I tried to determine the biaxial strain in the (0001) plane at which LiNbO3 (R-3) reaches a mean nearest-neighbour distance of 1.975 Å, allowing a deviation of 0.002 Å. All runs were done with PBE in VASP 6.6.1. The settings available to me were -2.4, -1.2, 0, +1.2 and +2.4 %, and no others.

My first run, at 0 %, gave 1.964 Å. The value so far was too low. Since stretching a crystal usually moves its atoms apart, I moved to +1.2 %, which gave 1.976 Å.

Because this result is within the tolerance of the target, I did not need any further runs. Between the runs, the value should pass exactly 1.975 Å at about +1.10 %, according to an interpolation.